Which of 11 crystals that contain chlorine has an elastic constant C12 of 75.42 GPa (tolerance 1.00 GPa)? Candidates are evaluated sequentially with PET-OMAD-S in UPET.

The formation energy of the candidates, known from previous calculations, is listed below.

| candidate | structure | formation energy (eV/atom) |
|---|---|---|
| Na5ICl4 | P4/mmm | -1.56 |
| KLaAsCl | R3m | -1.46 |
| Pt2NCl | P-4m2 | 0.31 |
| Ba2SbCl | R-3m | -1.61 |
| LaH2Cl | P6/mmm | -1.04 |
| Ca2PCl | R-3m | -1.71 |
| LuH2Cl | P6/mmm | -0.96 |
| Li4AgCl5 | R-3m | -1.57 |
| Ca6AsPCl6 | P4/mmm | -2.06 |
| RbBa2PCl2 | P-6m2 | -1.69 |
| Ca4CCl4 | I4/mmm | -1.57 |

The selection is guided by earlier results for crystals that contain chlorine: in these, formation energy and elastic constant C12 mostly increase together.

Initial candidate: Ca2PCl, with 24.74 GPa.

The result is too low. Next is a crystal with a higher formation energy: LuH2Cl, with -0.96 eV/atom. It gives 44.31 GPa.

A linear estimate in formation energy gives about 0.23 eV/atom. The best match left is Pt2NCl (0.31 eV/atom), with 74.85 GPa.

The crystal therefore matches the target of 75.42 GPa within tolerance, after three runs.